### Adjusting the biaxial strain in the (001) plane until LaS (rock salt) has the required volume per atom

I looked for the biaxial strain in the (001) plane at which the volume per atom of LaS (rock salt) hits 23.8 Å³ (tolerance 0.1 Å³), using PBEsol in the unnamed code. Runs are only available at -2.4, -1.6, -0.8 and 0 %.

A first run at 0 % gives 24.5 Å³. The value is too high, and since stretching a crystal usually gives it more volume, the next run uses −1.6 %. It gives 23.8 Å³. That is close enough, so the search stops after two runs.